### Screening crystals of space group Amm2 by effective electron mass

There are 12 candidates, all crystals of space group Amm2. The goal is an effective electron mass of 0.509 mₑ, with a tolerance of 0.060 mₑ. Calculations use r2SCAN in the unnamed plane-wave code, one crystal at a time.

Each candidate has a band gap from earlier calculations. These are listed below.

```
candidate	band gap (eV)
Sr2NbBiO6	3.656
KScZr2O6	3.945
MgZnCd2Se4	1.568
Y3BiSe2O4	2.176
KScTi2O6	2.878
Al4Sb3As	0.878
Al2In2SbP3	1.000
Al2In2SbAs3	0.317
ScPb2SbO6	1.744
SnPN3	1.911
BaHf2PbO6	4.219
Sc6AlGa3N10	0.797
```

For crystals of space group Amm2, band gap and effective electron mass tend to rise together. Earlier results show a larger band gap mostly paired with a larger effective electron mass. This steers the choice. Candidate one is Al2In2SbAs3. Result: 0.072 mₑ. The result is too low. Next is Al2In2SbP3, with a larger band gap (1.000 eV). It gives 0.158 mₑ. A straight line through the last two results points to a band gap of roughly 3.788 eV. Among those left, Sr2NbBiO6 is nearest with 3.656 eV. Its result is 0.844 mₑ. Fitting a straight line to the last two points gives a band gap of about 2.359 eV. Y3BiSe2O4, at 2.176 eV, is the nearest match left. It yields 0.933 mₑ. Against expectation, Y3BiSe2O4 moved the result away from the target. The band gap does not explain everything. Since the value is too high, a candidate with a smaller band gap is chosen. MgZnCd2Se4 (1.568 eV) gives 0.131 mₑ. By a linear estimate, the target lies near a band gap of 1.855 eV. The next candidate is SnPN3 (1.911 eV), the closest left. It gives 0.515 mₑ. This is the crystal sought. The search ends.